To find a volume per atom of 28.863 Å³, within 0.400 Å³, among 12 crystals that contain barium, I ran SevenNet-0+D3(BJ) calculations in SevenNet for one candidate after another. For guidance, the table gives the known mean atomic mass of every candidate.

| candidate | structure | mean atomic mass (u) |
|---|---|---|
| Ba2NbBiO6 | I4/m | 67.3 |
| Ba3ZrSn2O9 | P-3m1 | 59.0 |
| Ba2ZrTiO6 | Fm-3m | 51.0 |
| BaTl2O2 | R-3m | 115.6 |
| BaMgTe2O7 | Ama2 | 48.1 |
| BaCu2O2 | I4_1/amd | 59.3 |
| BaIF | P4/nmm | 94.4 |
| Ba3Ti2SnO9 | Cmm2 | 51.4 |
| BaSrZr2O6 | Cmmm | 50.3 |
| BaSrZrHfO6 | P4/nmm | 59.1 |
| BaO2 | I4/mmm | 56.4 |
| Ba2TaBiO6 | R-3 | 76.1 |

Earlier results for crystals that contain barium show that those with a higher mean atomic mass mostly also have a larger volume per atom, and this is used to guide the choice of candidates. The first candidate is Ba2NbBiO6, with a calculated volume per atom of 15.997 Å³. The value is too low. Moving to a higher mean atomic mass, the next candidate was BaIF, with 94.4 u, and it gave 28.948 Å³. This crystal is accordingly the one that was being looked for, and no further candidates need to be examined.